The question is which of 12 crystals that contain oxygen has an effective electron mass of 0.733 mₑ, to within 0.020 mₑ. To answer it, we calculate the effective electron mass candidate by candidate, using PBE+D3(BJ) in CP2K.

Each candidate's band gap is known from earlier calculations, as shown in this table:

```
candidate,structure,band gap (eV)
SiGeSn2O8,C2,2.61
KLi7O4,P-43m,4.08
SnSiO4,F222,2.58
AlGa3O6,Cm,2.51
CsO,Immm,1.69
CsLuS2O8,C2/m,5.55
SnSiO4,I-4,3.25
Li2CdGeO4,C2/m,1.85
SiGeO4,C2,4.07
SnSiO4,P2,2.10
SnSiO4,C2,2.46
In2O3,Ia-3,0.88
```

Earlier results tell us something useful about crystals that contain oxygen: when the band gap is larger, the effective electron mass is mostly larger as well. This guides which candidate we pick. The first candidate is SnSiO4 (I-4), which gives 0.606 mₑ. The value is below the target. We move to a larger band gap and pick KLi7O4, with 4.08 eV, which gives 0.579 mₑ. This time the rule of thumb did not work: the result for KLi7O4 moved away from the target. Other things besides the band gap matter, and the search goes on. To bring the value up, we go to a crystal with a larger band gap: CsLuS2O8, at 5.55 eV. This gives 0.730 mₑ. This is the one we were after, with the target of 0.733 mₑ met, and the search ends after three runs.